Which of 11 nitrogen-doped crystals has a substitution energy of 4.558 eV, within 0.100 eV? The substitution energy is calculated with r2SCAN+rVV10 in the unnamed plane-wave code, one candidate at a time. For the candidates, earlier calculations provide the change in volume per atom listed here.

<table>
<tr><th>candidate</th><th>crystal structure</th><th>defect</th><th>change in volume (%)</th></tr>
<tr><td>MgGeSn4O6</td><td>Pmm2</td><td>N-doped, cell of 24 atoms</td><td>-0.24</td></tr>
<tr><td>W2Mo2TeS7</td><td>P3m1</td><td>N-doped, cell of 36 atoms</td><td>-1.12</td></tr>
<tr><td>Ga7Sb3As4</td><td>R3</td><td>N-doped, cell of 28 atoms</td><td>-4.54</td></tr>
<tr><td>LuScAl2O6</td><td>P-3m1</td><td>N-doped, cell of 30 atoms</td><td>0.74</td></tr>
<tr><td>Ga2CO</td><td>R3m</td><td>N-doped, cell of 28 atoms</td><td>-0.68</td></tr>
<tr><td>RuO2</td><td>Pa-3</td><td>N-doped, cell of 48 atoms</td><td>0.11</td></tr>
<tr><td>Ti3O</td><td>P-31c</td><td>N-doped, cell of 48 atoms</td><td>0.09</td></tr>
<tr><td>MoO3</td><td>P2_1/m</td><td>N-doped, cell of 32 atoms</td><td>0.36</td></tr>
<tr><td>Pd2Te2SeS</td><td>P3m1</td><td>N-doped, cell of 36 atoms</td><td>-1.90</td></tr>
<tr><td>SnS2</td><td>CdI2 type</td><td>N-doped, +1.6% biaxial strain in the (0001) plane, cell of 27 atoms</td><td>-0.72</td></tr>
<tr><td>MgCu2O3</td><td>Pmmn</td><td>N-doped, cell of 48 atoms</td><td>-0.15</td></tr>
</table>

Earlier results for nitrogen-doped crystals show that those with a larger change in volume per atom mostly have a higher substitution energy, and this guides the choice.

1. The search begins with N-doped Pd2Te2SeS, which gives 3.811 eV.
2. Since the result is too low, N-doped W2Mo2TeS7 is chosen for its larger change in volume per atom (-1.12 %). It gives 2.003 eV.
3. N-doped W2Mo2TeS7 moved the result away from the target. Change in volume per atom is evidently not the only factor, and the search continues. N-doped LuScAl2O6 follows, as its change in volume per atom of 0.74 % is larger and the last result was too low. The result is 6.094 eV.
4. Drawing a straight line through the last two results points to a change in volume per atom of about 0.04 %. N-doped Ti3O, with 0.09 %, is nearest among those left and gives 1.754 eV.
5. The last two results, joined by a straight line, suggest a change in volume per atom near 0.51 %. Next is N-doped MoO3 (0.36 %), the closest remaining, with 4.526 eV.

This matches the target of 4.558 eV within the tolerance, and after five runs the crystal sought has been found.